Finding the biaxial strain in the (001) plane that gives Cu2ZnSnSe4 (I-4) a chosen c-axis lattice thermal conductivity at 300 K

We ask at which biaxial strain in the (001) plane the c-axis lattice thermal conductivity at 300 K of Cu2ZnSnSe4 (I-4) reaches 5.6 W/(m K), within 0.1 W/(m K), and answer with PET-MAD-S 1.6 calculations in UPET. We restrict the search to -2, -1, 0, +1 and +2 %, since these are the only settings at which a run is possible.

Our first setting is -1 %. It gives 6.0 W/(m K). The result is above the target. To find the direction, we run at -2 % as well, and obtain 6.1 W/(m K). The last two runs, joined by a straight line, put the target at about +3.0 %. We take +2 % as the nearest setting and find 4.8 W/(m K). A straight line through the last two runs reaches the target at about -0.5 %. The nearest available setting is 0 %, which gives 5.6 W/(m K). This result meets the target within the tolerance, and the search ends.